# MgAg (CsCl type): tuning the lattice parameter a through the pressure

The question is this. At which pressure does the lattice parameter a of MgAg (CsCl type) reach 3.226 Å, within 0.008 Å? Calculations with PET-MAD-S 1.6 in UPET will answer it. Runs are possible at 0, 5, 10 and 15 GPa, and at no other setting.

A first calculation at 10 GPa yields 3.177 Å.

So far the result is too low. It is known that pressure usually shortens the lattice parameters. The search therefore moves to 5 GPa. The value there is 3.229 Å.

The target of 3.226 Å is thus met. The search required two runs.